To find at which pressure the band gap of GaN5O14 (I-4) comes to 2.374 eV, within 0.020 eV, we ran calculations with r2SCAN+D3(BJ) in VASP 6.6.1. Only the settings 0, 1.5, 3 and 4.5 GPa can be used for the calculations.

At 0 GPa, the first calculation gives 2.037 eV. The starting setting sat at the edge of what is available, and the value it produced is too low. That leaves only settings on one side. Running 3 GPa next gives 2.333 eV. The last step went the right way but not far enough, so the next run is at 4.5 GPa, further on. It gives 2.374 eV. The value falls within the tolerance of the target, which completes the search in three runs.

The table below lists every run described above, in the order in which they were carried out.

| pressure (GPa) | band gap (eV) |
|---|---|
| 0 | 2.037 |
| 3 | 2.333 |
| 4.5 | 2.374 |